The biaxial strain in the (0001) plane at which the elastic constant C33 of MgZnO2 (R-3m) reaches 269.6 GPa, within 3.0 GPa, is sought by calculations with PBEsol in Quantum ESPRESSO. Runs are possible only at the following settings: 0, +1.5, +3 and +4.5 %.

A first run is made at 0 % and gives 318.4 GPa.

+3 % was chosen next and gave 271.0 GPa. It was selected because the first run, made at an extreme setting, gave a value that was too high, which leaves only the settings on one side. With this, 269.6 GPa is reached within the tolerance, and no further setting is tried.